### Setting the strain normal to the plane of CuS (P6_3mc) through the biaxial strain in the (0001) plane

At what biaxial strain in the (0001) plane does CuS (P6_3mc) reach a strain normal to the plane of -1.3 %, to within 0.3 %? I run HSE06 calculations in the unnamed plane-wave code to answer that. The available runs cover -2.4, -1.2, +1.2 and +2.4 %, with nothing in between.

At -2.4 %, the first run comes out at 3.0 %.

The value so far is too high. Since a crystal that is stretched in a plane usually gets thinner across it, I move to -1.2 %, which gives 1.5 %.

From the last two runs, a linear estimate gives about +1.0 %. The nearest available setting is +1.2 %, and there I get -1.4 %.

This lies within the tolerance, so I stop the search.